At which pressure does the density of Si3Ge7 (R3m) reach 4.455 g/cm³, within 0.006 g/cm³? This is determined here through MACE-MPA-0 calculations in MACE. Only the settings 0, 0.5, 1 and 2 GPa are accessible to the calculations.

At 0 GPa, the initial calculation yields 4.395 g/cm³. At this stage the result is too low. It is known that pressure raises the density. The search therefore moves to 0.5 GPa, where the value is 4.423 g/cm³.

The straight line through the previous two results meets the target at about 1.07 GPa. Taking the nearest available setting, 1 GPa, the value obtained is 4.451 g/cm³. With this result inside the tolerance, the search stops.